This memo describes a search among 12 crystals of three elements for a crystal whose bulk modulus is 40.42 GPa, within 4.00 GPa. Each candidate is calculated in turn with PET-OMat-S in UPET. From earlier calculations, the volume per atom is already known for each candidate. The values are as follows.

| candidate | structure | volume per atom (Å³) |
|---|---|---|
| Ta4CN | P312 | 13.7 |
| Ag4PtIr3 | P-6m2 | 16.0 |
| TiTa2Al9 | Fmmm | 15.9 |
| TiNbCo2 | P4/mmm | 13.6 |
| Mn3GaN | Pm-3m | 10.8 |
| Cu3SbP | Pmm2 | 17.2 |
| CoNi2Ge6 | I4/mmm | 15.4 |
| Al5FeCu4 | C2/m | 13.8 |
| Al3Cu2Ag | C2 | 14.7 |
| AlCuAg | half-Heusler | 17.3 |
| LiCdCu6 | P4/mmm | 13.0 |
| AlAgTe2 | P-4m2 | 31.5 |

Among crystals of three elements, a larger volume per atom has mostly gone together with a lower bulk modulus in earlier results, and the search uses this to choose the next candidate. We start with Al3Cu2Ag, which gives 100.31 GPa. This is too high, so the next candidate has a larger volume per atom: AlCuAg, whose volume per atom is 17.3 Å³. It gives 86.03 GPa. That is too high. A candidate with a larger volume per atom is needed, so AlAgTe2 (31.5 Å³) comes next and gives 42.68 GPa. This is the crystal the search was looking for.